## Tuning the volume per atom of MgO (rock salt) by biaxial strain in the (110) plane

We want to find the biaxial strain in the (110) plane at which the volume per atom of MgO (rock salt) reaches 9.07 Å³, within 0.03 Å³. To answer this, we run calculations with r2SCAN+rVV10 in VASP 6.6.1. We can only run the calculations at -1, 0, +1 and +2 %.

The first run, at 0 %, gives 9.16 Å³. The current value is too high, and stretching a crystal usually gives it more volume. The next setting is therefore -1 %. It returns 9.02 Å³. The search ends here without a setting that works. Between -1 % and 0 % the result crosses 9.07 Å³, but both values fall outside the tolerance. Of the two, -1 % comes closest with 9.02 Å³. A straight line between them hits the target at roughly -0.6 %.